For HfWO5 (Pm), the biaxial strain in the (100) plane required to bring the volume per atom to 14.345 Å³, within 0.030 Å³, was established by a series of SevenNet-0 calculations with SevenNet 0.13.0. The search is limited to the values -1.5, -0.75, 0, +0.75 and +1.5 %, at which calculations can be performed.

At +0.75 %, a value of 14.486 Å³ was obtained. The value obtained so far was too high. Since stretching a crystal usually gives it more volume, the search moved to -0.75 %, which gave 14.144 Å³.

A straight line through the last two runs reaches the target at about +0.13 %. The nearest available setting, 0 %, gave 14.331 Å³. The target of 14.345 Å³ is thus met within the tolerance, and the search was concluded after three runs.